Adjusting strain along [110] under uniaxial stress to reach a target minimum direct gap for BN (zinc blende)

The aim here is to find the strain along [110] under uniaxial stress for which BN (zinc blende) has a minimum direct gap of 10.255 eV, to within 0.030 eV. Calculations were carried out with VASP 6.6.1 at the HSE06 level. Structural relaxation had been carried out with PBEsol before the present calculations. Runs are available at -3, -2, -1 and 0 % and at no other settings.

A calculation at 0 % gives a value of 10.610 eV.

Since the first run was made at an extreme setting and the value obtained was too high, the remaining settings all lie on one side. Of these, -2 % is the next, and it gives 10.268 eV. This lies within the tolerance, and the search ends here.